The minimum direct gap of LaLuAl2O6 (P-3m1) as a function of pressure

For LaLuAl2O6 (P-3m1), which pressure brings the minimum direct gap to 3.87 eV, give or take 0.02 eV? We find out by running PBEsol in VASP. Calculations can be done at 0, 5, 10, 15 and 20 GPa and at no other settings.

At 0 GPa, the first result is 3.63 eV. We started at the edge of the range and landed too low. From here the search can only go one way, so we try 5 GPa. This gives 3.78 eV.

Going by a straight line through the two latest runs, the target sits at about 8.0 GPa. We run at 10 GPa and obtain 3.88 eV. That meets the target, so we stop after three runs.